**Tuning the band gap of Al3AsP2 (P3m1) by shear strain between [1-100] and [11-20]**

Which shear strain between [1-100] and [11-20] gives Al3AsP2 (P3m1) a band gap of 0.89 eV within 0.02 eV? Calculations with PBE in PySCF 2.15.1 answer this. The geometries come from a prior relaxation with LDA. Runs are restricted to 0, +2.25, +4.5 and +6.75 %, with no intermediate settings possible.

The first run, at 0 %, gives 1.36 eV. Too high a value from the first run, made at the outermost setting, leaves one side to search. Running +2.25 % next yields 1.22 eV. The last two runs, joined by a straight line, point to about +7.6 %. At +6.75 %, the nearest setting available, the result is 0.88 eV. The tolerance is met, and the search concludes.